Finding the biaxial strain in the (100) plane that gives PdRuGe2 (Pmn2_1) a set density

Target: a density of 9.415 g/cm³ for PdRuGe2 (Pmn2_1), within 0.009 g/cm³. Calculations with PET-OMat-S in UPET 0.3.1 search over biaxial strain in the (100) plane. Only the settings -1.5, -0.75, 0, +0.75 and +1.5 % are available for runs.

At -0.75 %, the result is 9.379 g/cm³. It is known that stretching a crystal usually lowers its density. With the current value too low, the next setting is -1.5 %, giving 9.420 g/cm³. That is close enough to 9.415 g/cm³, within tolerance, so no further run is made. Interpolating between runs puts exactly 9.415 g/cm³ at about -1.409 %.